**Matching a target minimum direct gap within a set of crystals of space group R-3c**

The aim of this numerical experiment is to find, among 11 crystals of space group R-3c, one whose minimum direct gap is 4.07 eV within 0.20 eV. The minimum direct gap is calculated with optB88-vdW in SIESTA 5.4.2, one candidate at a time. The starting point is the mean nearest-neighbour distance of the candidates, taken from earlier calculations and given in the following table.

```
candidate  mean nearest-neighbour distance (Å)
CdCO3                                   1.5132
MgCO3                                   1.4691
AlF3                                    1.8322
Rh2O3                                   2.0511
Sr3As2                                  3.0737
CaCO3                                   1.5205
GaF3                                    1.9266
YAlO3                                   1.9778
ZnCO3                                   1.4726
Al2O3                                   1.8773
LaAlO3                                  2.0434
```

The choice of candidate follows a trend seen in earlier results for crystals of space group R-3c: where the mean nearest-neighbour distance is larger, the minimum direct gap is mostly smaller.

1. As the first candidate we take GaF3. Its minimum direct gap comes out at 4.73 eV.
2. The result is above the target, so we continue with Rh2O3, a candidate with a larger mean nearest-neighbour distance (2.0511 Å), and obtain 0.86 eV.
3. From the last two results on a straight line, the target lies at about 1.9478 Å in mean nearest-neighbour distance. The run on YAlO3 (1.9778 Å) gives 5.08 eV.
4. Because the last result is too high, we move to LaAlO3, whose mean nearest-neighbour distance of 2.0434 Å is larger. The calculation yields 3.95 eV.

That agrees with the target of 4.07 eV closely enough, so this is the crystal in question, and the search stops.